# Adjusting the biaxial strain in the (11-20) plane to reach a target mean nearest-neighbour distance in BaO (NiAs type)

Our goal is a mean nearest-neighbour distance of 2.72 Å for BaO (NiAs type), within 0.01 Å, and the setting we can change is the biaxial strain in the (11-20) plane. We find it by running CHGNet 0.3.0+D3(BJ) calculations in the chgnet package. We cannot choose any setting we like here. The only ones we can run are -2.4, -1.6, -0.8 and 0 %.

As a starting point we choose 0 %, and the calculation gives 2.76 Å. The value so far is too high. We know that stretching a crystal usually moves its atoms apart, so the next setting should lie on the side this points to. We try -0.8 %, which gives 2.74 Å. A straight line through the last two runs reaches the target at about -1.60 %. The nearest setting available is -1.6 %, and it gives 2.72 Å. This meets the target: at -1.6 %, the value is 2.72 Å, close enough to 2.72 Å. That took three runs.